Using VASP and HSE06+D3, we sought the strain along [1-100] under uniaxial stress at which the density of In2Se3 (P-3m1) comes to 5.96 g/cm³, with a tolerance of 0.01 g/cm³. The possible settings are -1, 0, +1 and +2 %, and no others.

At 0 %, the starting value is 5.93 g/cm³. The current value is too low. Stretching a crystal usually lowers its density, so -1 % is the next choice, and it gives 5.96 g/cm³. That matches 5.96 g/cm³ within tolerance, so the search stops here, after two runs.